At which biaxial strain in the (0001) plane does the minimum direct gap of SiO2 (P3_221) reach 5.899 eV, within 0.005 eV? Calculations with PBE in VASP are used to answer this question. Calculations are available only at the following settings: -0.8, 0, +0.8 and +1.6 %.

A first calculation at 0 % yields 5.968 eV.

Because the value is above the target and its trend is not yet known, the next run is placed at +1.6 %. It gives 5.900 eV. That meets the target: at +1.6 %, the value is 5.900 eV, and the search ends after two runs.